**Finding a crystal with the required ionisation energy among films with (11-20) faces**

Task: among 11 films with (11-20) faces, identify one whose ionisation energy is 4.8 eV to within 0.1 eV. The ionisation energy is obtained with WC calculations in Quantum ESPRESSO, one crystal at a time. The crystal structures had previously been relaxed with r2SCAN.

The following table lists the band gap for each candidate, taken from earlier calculations.

```
candidate         crystal structure             film  band gap (eV)
RbBrO3(11-20)                   R3m           12.3 Å            4.2
ZnCdHgTe3(11-20)               P3m1            9.0 Å            1.2
SnPb4TeS4(11-20)                R3m            4.2 Å            1.3
ZnCdTe2(11-20)                 P3m1            8.8 Å            1.7
AgHF2(11-20)                   R-3m            9.2 Å            1.8
MgGeSb2(11-20)                 P3m1            4.4 Å            0.8
ZnHgSe2(11-20)                  R3m           10.4 Å            0.8
Cd2HgS3(11-20)                 P3m1            8.3 Å            1.2
AlInSbP(11-20)                 P3m1            8.5 Å            1.3
SiSn(11-20)                wurtzite  8.4 Å, H-capped            1.4
MgCdS2(11-20)                  P3m1            8.2 Å            2.4
```

For films with (11-20) faces, earlier results show the ionisation energy is mostly higher where the band gap is larger. That points the way. Starting with RbBrO3(11-20), the calculated ionisation energy is 6.6 eV. The value is too high. Moving to a smaller band gap, SiSn(11-20) (1.4 eV) gives 4.7 eV. This crystal therefore meets the requirement, which ends the search.